Searching crystals that contain tin for a wanted longitudinal speed of sound

The target was a longitudinal speed of sound of 7.2 km/s, within 0.1 km/s. The candidates were 10 crystals that contain tin. I calculated one at a time, with PET-OMat-S+D3(BJ) in UPET.

Here is the volume per atom of each candidate from earlier calculations.

| candidate | structure | volume per atom (Å³) |
|---|---|---|
| K8SnPbI12 | P2/m | 40.27 |
| Cd5SnSeS5 | Cm | 25.89 |
| Cs4Sn3PbBr12 | Im-3m | 40.04 |
| SiGeSn2 | R3m | 28.03 |
| Cd2GeSnP4 | Aem2 | 23.80 |
| Sr2CaGa3Sn3H3 | R3 | 20.80 |
| MgSn2I3Br3 | P31m | 34.61 |
| Si2Ge3SnN8 | Pm | 12.38 |
| SnSO | P2_13 | 15.83 |
| MgCdSn2As4 | I-4 | 27.88 |

I chose by volume per atom. In earlier results for crystals that contain tin, crystals with a larger volume per atom mostly have a lower longitudinal speed of sound.

First up was Sr2CaGa3Sn3H3. The result was 4.1 km/s. The value was too low, so the next candidate needed a smaller volume per atom. Si2Ge3SnN8 has 12.38 Å³. Its result was 7.2 km/s. That matches 7.2 km/s within the tolerance. This is the one. It took two runs.